We have 8 films with (010) faces that contain oxygen and want the one whose electron affinity is 4.219 eV, give or take 0.070 eV. Using HSE06@PBE in GPAW 26.7.0, we compute the electron affinity candidate by candidate. The crystal structures had been relaxed beforehand, using r2SCAN. The table lists the band gap of each candidate, as known from earlier calculations.

| candidate | crystal structure | film | band gap (eV) |
|---|---|---|---|
| Ag2SO4(010) | Fddd | 11.3 Å | 3.02 |
| HfO2(010) | P2_1/c | 7.7 Å | 3.41 |
| MgZn2O3(010) | Imm2 | 14.5 Å | 3.37 |
| TaNbO5(010) | P2_1/m | 3.8 Å | 4.70 |
| LiHC2O2(010) | P-1 | 4.7 Å | 4.45 |
| MgZnO2(010) | Pmc2_1 | 22.4 Å | 3.45 |
| YNbO4(010) | C2/c | 10.9 Å | 5.53 |
| Zn2SnO4(010) | Pbam | 14.6 Å | 3.13 |

For films with (010) faces that contain oxygen, earlier results suggest a simple rule: a larger band gap mostly means a smaller electron affinity. We follow it here. The first candidate is YNbO4(010), and its electron affinity comes out as 2.785 eV. The value is too low. Going to a smaller band gap, the next candidate is LiHC2O2(010) at 4.45 eV, giving 2.835 eV. Below the target, so we choose Zn2SnO4(010), whose band gap of 3.13 eV is smaller, and obtain 4.474 eV. The last two results, joined by a straight line, suggest a band gap of about 3.34 eV. Nearest among the rest is MgZn2O3(010) with 3.37 eV, and it comes out at 4.224 eV. So this is the crystal we wanted, and the search ends here.